How to find the strain along [1-100] under uniaxial stress that gives Zn3CdSe2S2 (P3m1) a wanted transverse strain

We want to find the strain along [1-100] under uniaxial stress at which Zn3CdSe2S2 (P3m1) has a transverse strain of 0.344 %, allowing 0.070 % either way. Each run is a calculation with PBE in GPAW. Runs are available at -2.4, -1.2, +1.2 and +2.4 % and at no other settings.

The first run, at -2.4 %, gives 0.722 %. Our current value is too high. Because a crystal that is stretched in one direction usually shrinks across it, the next run uses +1.2 %, and the result is -0.339 %. Drawing a straight line through the last two results, we expect the target near -1.1 %. We run at -1.2 %, the closest setting we can use, and get 0.360 %. This is within the tolerance of the target, so the search ends here after three runs.